The pressure at which Mg (hcp) reaches the target lattice parameter c

The task is to determine the pressure that brings the lattice parameter c of Mg (hcp) to 4.886 Å ± 0.010 Å, by calculations with SCAN in VASP. Calculations are available only at 0, 2, 4 and 8 GPa.

Starting at 0 GPa, the calculation returns 5.143 Å. So far the result is too high. It is known that pressure usually shortens the lattice parameters. The search therefore moves to 4 GPa, which gives 4.991 Å. By a linear estimate from the two most recent runs, the target lies at about 6.8 GPa. At 8 GPa, the nearest available setting, the result is 4.883 Å. This is within the tolerance, and the search ends.